Which of the crystals that contain zinc comes closest to a target formation energy

Which of these 16 crystals that contain zinc has a formation energy of -0.9604 eV/atom, give or take 0.0800 eV/atom? One candidate at a time, PBE calculations in the unnamed plane-wave code answer that. For each candidate, the volume per atom is available from earlier calculations:

| candidate | volume per atom (Å³) |
|---|---|
| Nd2ZnO4 (I4/mmm) | 13.44 |
| MgZn2Si3N6 (P31m) | 10.84 |
| Mg4ZnO5 (R-3m) | 9.73 |
| Zn3CdO4 (Pm) | 13.36 |
| ZnCdCu2F8 (Cmme) | 12.06 |
| Li2Nb2ZnO7 (I4/mmm) | 11.80 |
| ZnCdO2 (P-6m2) | 14.08 |
| Zn2SeS (P3m1) | 21.83 |
| MnZn3 (Cu3Au type) | 13.84 |
| MgZn5O6 (P3m1) | 12.31 |
| MgZnSi2P3N (P1) | 17.48 |
| MnZn2Te3 (Imm2) | 30.00 |
| Zn4Cd3HgSe8 (R3m) | 26.65 |
| Zn3Cd2Te3Se2 (R3m) | 29.64 |
| ZnCd3O4 (Pm-3m) | 12.83 |
| ZnCd3O4 (P-43m) | 15.62 |

To pick the next candidate, it helps that earlier results for crystals that contain zinc show the formation energy mostly rising with the volume per atom: a larger volume per atom tends to mean a higher formation energy.

Starting with Mg4ZnO5, the result is -2.4015 eV/atom. Too low. Moving to a larger volume per atom, the next candidate is Zn2SeS at 21.83 Å³, giving -0.7516 eV/atom. That is too high, so a crystal with a smaller volume per atom comes next: MgZnSi2P3N, whose volume per atom is 17.48 Å³. It gives -0.4491 eV/atom. Here MgZnSi2P3N breaks the rule of thumb, moving away from the target, so more than volume per atom matters. Since the result is above the target, I picked ZnCd3O4 (Pm-3m), with a smaller volume per atom of 12.83 Å³, and got -1.0070 eV/atom. It falls within the tolerance, so the crystal has been found.